## Finding the pressure that gives CaCdHg6S8 (P-42m) its wanted band gap

This search asks at which pressure CaCdHg6S8 (P-42m) reaches a band gap of 0.291 eV, within 0.010 eV. VASP with PBE supplies the values. The available runs use 0, 2, 4 and 8 GPa, and nothing lies in between.

At 0 GPa, the first calculation yields 0.228 eV. The search starts at the end of the available range, but the value there is too low. As a result, every remaining candidate lies on one side, and 2 GPa comes next. It yields 0.287 eV. This lies within the tolerance, so the search stops after two runs.